Searching among crystals that contain barium for a prescribed band gap

Among 10 crystals that contain barium, the aim is a band gap of 3.901 eV (tolerance 0.200 eV). Candidates are calculated one by one using MS2 in VASP. Previous calculations provide the following values of formation energy for the candidates:

```
candidate          structure  formation energy (eV/atom)
BaMoO3      cubic perovskite                      -2.548
BaZr2PbO6               P4mm                      -3.055
BaSrHf2O6             P4/mmm                      -3.558
BaCrO3      cubic perovskite                      -2.526
Ba2TiSnO6              Fm-3m                      -2.909
BaWO3       cubic perovskite                      -2.488
BaSe               rock salt                      -2.220
BaCaSn2O6             P4/mmm                      -2.398
BaCaZr2O6              I-42m                      -3.457
BaTiSnPbO6             F-43m                      -2.469
```

Prior data on crystals that contain barium link a higher formation energy with a smaller band gap in most cases. This relation directs the search.

We start with Ba2TiSnO6, which gives 3.231 eV. Since the value lies below the target, we choose BaZr2PbO6, a crystal with a lower formation energy (-3.055 eV/atom). It returns 3.247 eV. Too low: the next candidate needs a lower formation energy. BaCaZr2O6, at -3.457 eV/atom, yields 4.030 eV. With the target of 3.901 eV met, this crystal is the one sought, found after three runs.